Among 13 crystals that contain silicon, one with a density of 3.988 g/cm³ ± 0.200 g/cm³ is to be found. PET-MAD-S 1.6 calculations in UPET 0.3.1 are made for one candidate at a time. For each candidate, the mean atomic mass is known beforehand. These values are listed here.

```
candidate,mean atomic mass (u)
TiVSi2 (R-3m),38.74
SiGeSnN4 (P2_1/m),39.35
VCoSi (Pnma),45.99
VWSiC (Pmm2),68.72
Si2GeN4 (P2_1/m),26.40
Zr2TaNbSi4 (Pmmm),71.08
Si2Ge (P3m1),42.93
Hf3Si4N7 (Immm),53.28
HfTi2VSi8 (Cm),45.82
SiGeO4 (P-42_1m),27.45
Ca3SiO (Pm-3m),32.86
WSiAs (P4/nmm),95.62
SiGe3Sn2N8 (Pm),42.53
```

Previous calculations on crystals that contain silicon mostly show a higher density for those with a higher mean atomic mass. The search was guided accordingly.

1. The search is started with SiGeO4. Its density is found to be 5.340 g/cm³.
2. Since the value is too high, a lower mean atomic mass is looked for. Si2GeN4 (26.40 u) is chosen and gives 3.988 g/cm³.

The search is complete at this point. The crystal sought is this one, found after two runs.